At what pressure does the mean nearest-neighbour distance of GeO2 (rutile) come to 1.8736 Å, within 0.0007 Å? This is settled by calculations with UPET using PET-OMAD-S+D3(BJ). It should be kept in mind that the available settings are limited to 0, 2, 4 and 8 GPa.

A calculation at 8 GPa provides the starting value of 1.8657 Å.

The result so far was too low, and since pressure usually brings the atoms closer together, the next run used 2 GPa, which gave 1.8754 Å.

The last two results, joined by a straight line, point to a setting of about 3.1 GPa. The nearest one, 4 GPa, gives 1.8721 Å.

Although the neighbouring settings 2 GPa and 4 GPa bracket the target of 1.8736 Å, neither result lies within the tolerance, so no setting meets the requirement. Of the two, 4 GPa comes closest with 1.8721 Å, and linear interpolation places the target at about 3.1 GPa.